The share of F replaced by Cl that gives LiF (rock salt) a chosen refractive index

The task is to find the share of F replaced by Cl that brings the refractive index of LiF (rock salt) to 1.44, within 0.02. Each run uses PBEsol in the unnamed plane-wave code. Runs are possible at 0, 25, 50, 75 and 100 % only.

Starting at 75 %, the calculation gives 1.68. This is above the target. One run does not show which way to move, so a second run follows at 50 %. It gives 1.61. Continuing the same way, the search tries 25 %, which yields 1.54. The last step moved the right way but not far enough, so the next run goes further, to 0 %. It gives 1.45. With this result inside the tolerance, the search concludes after four runs.